## Pressure and the lattice parameter a of AsCl5 (C2/m)

At which pressure does the lattice parameter a of AsCl5 (C2/m) reach 16.474 Å, within 0.060 Å? Calculations with HSE06+D3 in VASP answer this question. Calculations can only be run at 0, 0.5, 1, 1.5 and 2 GPa.

Starting at 0.5 GPa, the calculation yields 16.059 Å.

It is known that pressure usually shortens the lattice parameters. As the current value is too low, the next setting is 0 GPa, and it gives 16.447 Å. With this, the search is complete after two runs.